**Finding the biaxial strain in the (001) plane at which CoSn2 (I4/mcm) reaches a given mean nearest-neighbour distance**

We wish to determine the biaxial strain in the (001) plane for which CoSn2 (I4/mcm) has a mean nearest-neighbour distance of 2.677 Å, allowing a tolerance of 0.002 Å. Each trial is a calculation with PBEsol, carried out in the unnamed plane-wave code. Calculations are available only at the following settings: -1.5, 0, +1.5 and +3 %.

Starting at +1.5 %, we obtain 2.710 Å. We know from physics that stretching a crystal usually moves its atoms apart. With the present value too high, the appropriate next setting is 0 %, and the calculation there gives 2.701 Å. Since the last step moved toward the target without reaching it, we continue to -1.5 %, where the result is 2.678 Å. This agrees with the target within the tolerance, and the search concludes.